Which of 14 films that contain tantalum has a density of states near the Fermi level of 1.80 states/eV per atom, within 0.04 states/eV per atom? To answer this, the density of states near the Fermi level is calculated candidate by candidate at the PBEsol level using Quantum ESPRESSO.

The mean nearest-neighbour distance of each candidate, known from earlier calculations, is listed below.

```
candidate           crystal structure                    film  mean nearest-neighbour distance (Å)
Ta2MoSi6(001)                    C222                  13.1 Å                                 2.54
Ta3NbC4(010)                     C2/m                   4.7 Å                                 2.16
Ta2Nb2CN3(10-10)                    –  10 Å, C at the surface                                 2.16
Ta2NbCN2(10-10)                     –   9 Å, C at the surface                                 2.04
Ta2AsP(100)                      Imm2                   6.7 Å                                 2.48
Ta5NbN6(10-10)                  P-62m                   4.5 Å                                 2.00
HfTaC2(10-10)                    R-3m                   5.5 Å                                 2.07
TaNbC2(100)                      C2/m                  11.0 Å                                 2.16
Ta3Mo2B5(001)                       –  8 Å, Mo at the surface                                 2.05
TiTa(010)                        Cmmm                  11.5 Å                                 2.72
Ta2W2Mo(010)                       Cm                   4.5 Å                                 2.60
TaWN2(100)                     Pmn2_1                   6.1 Å                                 2.03
Ta3Mo3As2N4(10-10)                  –  7 Å, As at the surface                                 2.21
Ta4V(010)                        Fmmm                   9.2 Å                                 2.69
```

Earlier results for films that contain tantalum indicate that those with a larger mean nearest-neighbour distance mostly also have a higher density of states near the Fermi level, and this trend guides the choice of candidates.

For the first candidate, Ta2Nb2CN3(10-10), the calculated density of states near the Fermi level is 0.38 states/eV per atom. Since the result lies below the target, the next candidate should have a larger mean nearest-neighbour distance. The choice is TiTa(010) (2.72 Å), giving 1.80 states/eV per atom. As this matches the target within the tolerance, the crystal sought has been found and the search terminates.